Among 11 crystals that contain arsenic, I want one whose Debye temperature is 357 K, within 10 K. I run PET-OMat-S in UPET 0.3.1, one candidate after another. Earlier calculations give the mean nearest-neighbour distance of each candidate:

```
candidate	structure	mean nearest-neighbour distance (Å)
Mn2AsP	P2_1/c	2.306
Ag2As2PBr	Pmn2_1	2.485
Al3AsP2	P3m1	2.399
AlIn2As2P	Imm2	2.503
AlIn5As3P3	P3m1	2.570
Al2Ga3As4P	R3m	2.453
ZnGeAs2	I-42d	2.482
Nb2InAsS4	P-3m1	2.537
Mo3As2P	P-62c	2.519
Cs3SbAsI9	P3m1	3.186
GaIn5As3P3	P31m	2.546
```

I rely on a trend seen in earlier results for crystals that contain arsenic: a larger mean nearest-neighbour distance usually means a lower Debye temperature. The first calculation, for GaIn5As3P3, gives 269 K. Below target. The next choice is Al3AsP2, with a smaller mean nearest-neighbour distance of 2.399 Å, giving 474 K. A linear estimate gives a mean nearest-neighbour distance of about 2.483 Å. Among the remaining candidates, ZnGeAs2 is closest with 2.482 Å. It gives 314 K. The last two results, joined by a straight line, point to a mean nearest-neighbour distance of about 2.460 Å. I pick Al2Ga3As4P, at 2.453 Å, and get 358 K. So this is the one, and I stop here.